Which crystal should we pick? The candidates are 12 crystals that contain magnesium. The goal is a minimum direct gap of 3.33 eV, within 0.20 eV. We compute the minimum direct gap of each candidate separately, with r2SCANh in VASP. A note on structures. These were relaxed with PBEsol before the calculations here.

Each candidate's mean atomic mass is known in advance. The table gives it:

```
candidate     structure  mean atomic mass (u)
MgCd2Se3           P3m1                  81.0
MgScTe2I          I-4m2                  90.3
Mg5ZnSe6           Cmmm                  55.1
SrMgHfPbO6         Pmm2                  59.4
MgS           rock salt                  28.2
MgTe        zinc blende                  76.0
MgF2             rutile                  20.8
MgZnSbI            P3m1                  84.6
Ca2MgO3            Immm                  25.4
MgScSe2I          I-4m2                  70.8
MgScS2I           I-4m2                  52.1
MgCd2Se2S        Cmc2_1                  73.2
```

For crystals that contain magnesium, past results show a trend. When the mean atomic mass is higher, the minimum direct gap is mostly smaller. We let this guide the search. The first candidate is MgCd2Se2S. Its minimum direct gap comes out at 2.60 eV. With the result below the target, the search moved to SrMgHfPbO6, whose mean atomic mass is lower at 59.4 u, and obtained 3.09 eV. Draw a straight line through the last two results. It puts the target at a mean atomic mass of about 52.6 u. Of the candidates left, MgScS2I comes nearest, at 52.1 u. It gives 3.24 eV. So this is the crystal that matches the target of 3.33 eV. The search ends.